### Matching a wanted bulk modulus among crystals that contain europium

Using MACE-MPA-0 in MACE, I searched 13 crystals that contain europium for a bulk modulus of 44.73 GPa, within 3.00 GPa, one calculation at a time. For each candidate, the mean nearest-neighbour distance is known from earlier calculations. Here are the values.

```
candidate,structure,mean nearest-neighbour distance (Å)
Eu2Al5GaPt2,Amm2,2.6357
NaEuGa6,P4/mmm,3.0189
EuS,rock salt,2.9287
EuTi2PbO6,P4/mmm,2.1293
LaEuAl6Ru4,P6/mmm,2.6613
EuSe,rock salt,3.0612
EuZnS2,R-3m,2.7042
EuZrSO2,P4/mmm,2.3586
BaEuAl8,Cmmm,2.8046
SrEu3O4,Pm-3m,2.5600
EuO,rock salt,2.5417
EuTe,rock salt,3.2630
EuGdO2,R3m,2.2956
```

For crystals that contain europium, earlier results show a clear tendency: a larger mean nearest-neighbour distance mostly comes with a lower bulk modulus. I let this guide the choice.

I started with EuS, which gives 52.43 GPa. Since the value is too high, I chose EuSe, with a mean nearest-neighbour distance of 3.0612 Å, which is larger. The result is 44.69 GPa. That value is what I was looking for, so the search ends with this crystal.